The task is to determine the biaxial strain in the (110) plane that brings the strain normal to the plane of Hf3TiCN3 (P4mm) to -0.548 % within 0.100 %. All runs use MACE-MPA-0 in MACE 0.3.16. The accessible settings are limited to -2, -1, +1 and +2 %.

The first run, at -2 %, gives 1.226 %. Status: too high. Because a crystal that is stretched in a plane usually gets thinner across it, the search moves to +1 %, which yields -0.583 %. -0.583 % at +1 % is within tolerance. The search is complete.